# Adjusting the strain along [010] under uniaxial stress to give HfTiN (Cmmm) a chosen mean nearest-neighbour distance

The question here is at which strain along [010] under uniaxial stress the mean nearest-neighbour distance of HfTiN (Cmmm) reaches 2.115 Å, within 0.001 Å. Calculations with PBEsol in VASP answer it. One thing to be aware of is that the setting cannot be varied freely. Runs are possible at -2.4, -1.2, 0, +1.2 and +2.4 % and at no other values.

I started at 0 %, which gives 2.119 Å.

The current result is too high, and stretching a crystal usually moves its atoms apart. Putting those two together, the next setting to try was -1.2 %. It gave 2.115 Å.

This is close enough to the target of 2.115 Å, and the search ends after two runs.